We look for a crystal with a maximum zone-centre phonon frequency without LO shift of 392.4 cm⁻¹, within 20.0 cm⁻¹. There are 14 crystals that contain antimony to choose from. Each candidate is calculated on its own, with PBEsol in the unnamed plane-wave code. We already know the mean atomic mass of all candidates. The table gives it.

| candidate | mean atomic mass (u) |
|---|---|
| PtSb2 (Pa-3) | 146.2 |
| NaSbTe2 (P3m1) | 100.0 |
| GaAlSb2 (I-42d) | 85.1 |
| BaPtSb (P-6m2) | 151.4 |
| Cu3SbSe4 (I-42m) | 78.5 |
| Ni3Sn2Sb2 (C2/m) | 93.9 |
| Al2SbP (P-4m2) | 51.7 |
| GaAg6Sb (Pmm2) | 104.8 |
| Al2SbAs (R3m) | 62.7 |
| GaIn3Sb4 (R3m) | 112.7 |
| GaIn5SbN5 (P3m1) | 69.6 |
| BSbO4 (I4_1/amd) | 32.8 |
| La2SbTe3 (P4/nmm) | 130.4 |
| ZrTiCo2Sb2 (P-4m2) | 83.4 |

Earlier results for crystals that contain antimony show a pattern. Those with a higher mean atomic mass mostly have a lower maximum zone-centre phonon frequency without LO shift. This guides our choice.

First we calculate PtSb2. Its maximum zone-centre phonon frequency without LO shift is 193.5 cm⁻¹. This is too low. So we pick a crystal with a lower mean atomic mass: GaIn3Sb4, with 112.7 u. It gives 203.3 cm⁻¹. The result is too low, so we go to a lower mean atomic mass. The next candidate is ZrTiCo2Sb2 (mean atomic mass 83.4 u). We get 266.2 cm⁻¹. The result is too low. Next comes a crystal with a lower mean atomic mass. We take Al2SbAs (62.7 u) and get 362.0 cm⁻¹. A straight line through the last two results puts the target at a mean atomic mass of about 56.1 u. Of the crystals left, Al2SbP comes nearest, with 51.7 u. It gives 384.0 cm⁻¹. This value is close enough to 392.4 cm⁻¹. We have found our crystal.